Our search covers 12 crystals of four elements. The target is a density of 3.999 g/cm³ with a tolerance of 0.100 g/cm³. Each step is one calculation with rev-vdW-DF2 in VASP 6.6.1.

The mean atomic mass is already known for every candidate. It is listed below.

| candidate | mean atomic mass (u) |
|---|---|
| WMo3Te6S2 (Pm) | 108.5 |
| SnPbSeS (Amm2) | 109.2 |
| ZrTaTe2Se2 (P-6m2) | 114.2 |
| MgSnTeSe (P-6m2) | 87.4 |
| ZrHfSe3S (C2/m) | 89.8 |
| Hg2Si2Te3S3 (C2/m) | 93.6 |
| BaGeI2F2 (R-3m) | 83.6 |
| GaInB2N4 (P3m1) | 32.8 |
| AlGa2B3N6 (P3m1) | 23.6 |
| YAl2BN4 (P3m1) | 26.2 |
| SnPbSbCl (Amm2) | 120.8 |
| ZrHfTe2S2 (P2/m) | 98.2 |

Among crystals of four elements, a higher mean atomic mass has mostly gone with a higher density in earlier results. This helps us decide which candidate to try.

The first candidate is SnPbSeS, which gives 6.840 g/cm³. That is too high, so next we pick a crystal with a lower mean atomic mass: YAl2BN4, at 26.2 u. It gives 4.738 g/cm³. Too high. To bring the value down, we move to a lower mean atomic mass. The next candidate is AlGa2B3N6 with 23.6 u, and it gives 3.921 g/cm³. That is close enough to 3.999 g/cm³, and the search ends with this crystal.